Runs with PBEsol in VASP 6.6.1 were used to locate the biaxial strain in the (100) plane at which the density of LiTaO3 (Cmcm) equals 5.742 g/cm³ to within 0.010 g/cm³. Calculations can only be done at -3, -2, -1 and 0 %.

Starting at 0 %, the result is 5.606 g/cm³. So far the value is too low. The next setting follows from the fact that stretching a crystal usually lowers its density, which points to −2 %. Its result is 5.739 g/cm³. This is close enough to 5.742 g/cm³, and the search ends after two runs.